## Ga2Au (antifluorite): finding the share of Ga replaced by Al that gives the wanted bulk modulus

We want the bulk modulus of Ga2Au (antifluorite) to be 109.14 GPa, give or take 0.70 GPa. The setting we change is the share of Ga replaced by Al. Each run is a PBEsol calculation in VASP 6.6.1. Pick from 0, 37.5, 50, 75 and 100 %. Those are the only settings we can run.

First run: at 37.5 %, we get 93.44 GPa. This is below the target. One point alone shows no direction, so we add a run at 50 %. It gives 107.24 GPa. We moved in the right direction but fell short. So we go on to 75 %. It gives 110.75 GPa. The settings 50 % and 75 % are neighbours, and the target of 109.14 GPa lies between their results. Neither result is within the tolerance, though. The closest is 75 %, with 110.75 GPa. A straight line between the two results reaches the target at about 64 %.